### Adjustment of strain along [1-100] under uniaxial stress to meet a volume per atom specification for GaN (wurtzite)

To find the strain along [1-100] under uniaxial stress that brings the volume per atom of GaN (wurtzite) to 11.293 Å³ (within 0.010 Å³), a series of PBEsol calculations was run in VASP 6.6.1. Runs are available only at -2.4, -1.2, 0, +1.2 and +2.4 %.

The first run, at 0 %, gives 11.360 Å³. Current result: too high. It is known that stretching a crystal usually gives it more volume. That points to -1.2 %, which gives 11.288 Å³. Since this is within tolerance, the search ends after two runs.